Among 11 crystals of four elements, we look for one with a volume per atom of 26.073 Å³, to within 0.600 Å³. Each candidate is calculated in turn with PBE, using VASP. The following table shows the mean atomic mass, which is known for every candidate.

| candidate | mean atomic mass (u) |
|---|---|
| AlGaAsN (Pmc2_1) | 46.4 |
| ErFe3BC2 (P6_3/mmc) | 52.8 |
| TiTaNbCo9 (Amm2) | 71.0 |
| YCo2NiSn2 (P-62m) | 83.8 |
| Al2Ga3Ni2Pd11 (C2/m) | 86.2 |
| Mg2Hg3Te4Se (R3m) | 124.0 |
| Li6LaYAs4 (P2/m) | 47.4 |
| Ba2TiPbO6 (Fm-3m) | 62.6 |
| CaLa4ZnSe8 (I-4) | 92.3 |
| SnPbSO2 (P4/mmm) | 78.0 |
| SrGeTeO6 (P312) | 42.6 |

In earlier results for crystals of four elements, the mean atomic mass and the volume per atom mostly rise together: a higher mean atomic mass tends to come with a larger volume per atom. This informs which candidate we take.

Our first choice is SnPbSO2. The result is 17.597 Å³. Too low. The next candidate, Mg2Hg3Te4Se, has a higher mean atomic mass of 124.0 u and gives 34.556 Å³. Treating the last two results as lying on a straight line, we expect the target near a mean atomic mass of 101.0 u. We take CaLa4ZnSe8, whose mean atomic mass of 92.3 u is closest, and get 26.436 Å³. This crystal satisfies the requirement, and we can stop after three runs.